Picking from crystals that contain zirconium by density

Target density: 5.35 g/cm³, within 0.10 g/cm³. Candidates: 11 crystals that contain zirconium. Calculated one by one, MACE-MPA-0, MACE 0.3.16.

Table of candidates with their known mean atomic mass:

```
candidate	structure	mean atomic mass (u)
ZrMn2	P6_3/mmc	67.0
Zr3SiO8	R-3m	35.8
ZrTiZn2O6	R-3	36.6
NaLaZrHfO6	I-4	52.8
Zr2TiC3	Immm	44.4
ZrFe2	cubic Laves	67.6
BaZr2PbO6	P4/mmm	62.3
ZrHfSiGe	Pm	92.6
Zr3HfC2N2	Pmm2	63.0
Zr2HfTiN4	Pmm2	58.1
ZrRu3N4	Cmmm	56.3
```

Among crystals that contain zirconium, earlier results link a higher mean atomic mass to a higher density in most cases. The choice follows this.

ZrMn2 first. Result: 7.66 g/cm³. The value is too high. With a lower mean atomic mass of 36.6 u, ZrTiZn2O6 is next and gives 5.31 g/cm³. Result for ZrTiZn2O6 is 5.31 g/cm³, close enough to 5.35 g/cm³. Search ends after two runs.